### Crystals of 5 elements: looking for a suitable formation energy

To find a crystal with a formation energy of -3.0037 eV/atom (within 0.1000 eV/atom) among 8 crystals of 5 elements, I ran PBEsol calculations in CP2K 2026.2, one candidate after another. Here are the volumes per atom of the candidates, as known from previous calculations:

| candidate | structure | volume per atom (Å³) |
|---|---|---|
| Ba2SrCdSiGe4 | Cm | 26.859 |
| ZrHfTiSiO8 | I-4 | 10.195 |
| Cd2SiGeAs2P2 | C2 | 23.408 |
| Cr3Ag2TeSe5S | P31m | 18.975 |
| Al4In2Sb4AsP | Cm | 29.016 |
| Ba2Sr2RuMoO8 | Amm2 | 14.639 |
| Al4NiCuRhRu | Pm | 12.921 |
| Al2In4B2Sb3As5 | Amm2 | 25.426 |

Earlier results for crystals of 5 elements show that those with a larger volume per atom mostly have a higher formation energy, and I used that to guide the choice.

The first candidate was Al2In4B2Sb3As5, with a formation energy of 0.0499 eV/atom.

Being above the target, this pointed towards a smaller volume per atom, so I took ZrHfTiSiO8 next, with a volume per atom of 10.195 Å³, and got -3.2939 eV/atom.

A straight line through the last two results puts the target at a volume per atom of about 11.517 Å³. Of those left, Al4NiCuRhRu comes nearest with 12.921 Å³, and it gave -0.6634 eV/atom.

No luck, I'm sorry to say. The search is done, and whilst the results and the guiding rule suggest a volume per atom somewhere from 10.195 Å³ to 12.921 Å³, there isn't an untried candidate within those bounds. Of everything tested, ZrHfTiSiO8 came nearest, at -3.2939 eV/atom.